The question is at which pressure the lattice parameter a of Ni4SiGe (P-6m2) reaches 3.9075 Å, within 0.0030 Å. I answered it with PBE calculations in the unnamed code. Runs are only possible at 0, 3, 6, 9 and 12 GPa, so I'll stick to those.

I started at 9 GPa and got 3.9206 Å. At this point the value is too high. Since pressure usually shortens the lattice parameters, I moved to 12 GPa, which gave 3.9061 Å. That falls inside the tolerance, and the search took two runs in total.